## Selecting from crystals of space group P3m1 that contain sulfur by minimum direct gap

The question is which of 8 crystals of space group P3m1 that contain sulfur reaches a minimum direct gap of 2.2 eV, within 0.1 eV. We answer it by calculating one candidate after the other with revPBE in VASP.

For each candidate, the table lists the mean nearest-neighbour distance from earlier calculations.

<table>
<tr><th>candidate</th><th>mean nearest-neighbour distance (Å)</th></tr>
<tr><td>Zn5CdS6</td><td>2.3908</td></tr>
<tr><td>Zn5PbS6</td><td>2.4187</td></tr>
<tr><td>Zn5HgS6</td><td>2.3920</td></tr>
<tr><td>MgZn5S6</td><td>2.3853</td></tr>
<tr><td>SnPb2SeS2</td><td>2.9607</td></tr>
<tr><td>Mg4Te2SeS</td><td>2.6409</td></tr>
<tr><td>Zn5SnS6</td><td>2.4079</td></tr>
<tr><td>MgPb2SeS2</td><td>2.8709</td></tr>
</table>

A useful guide comes from earlier results for crystals of space group P3m1 that contain sulfur. Those with a larger mean nearest-neighbour distance mostly have a smaller minimum direct gap, so we pick candidates with this in mind. We begin with MgPb2SeS2, for which the calculation gives 0.9 eV. The value lies below the target. Moving to a smaller mean nearest-neighbour distance, we calculate MgZn5S6, whose mean nearest-neighbour distance is 2.3853 Å, and get 2.1 eV. That is close enough to the target of 2.2 eV, so this crystal is our answer.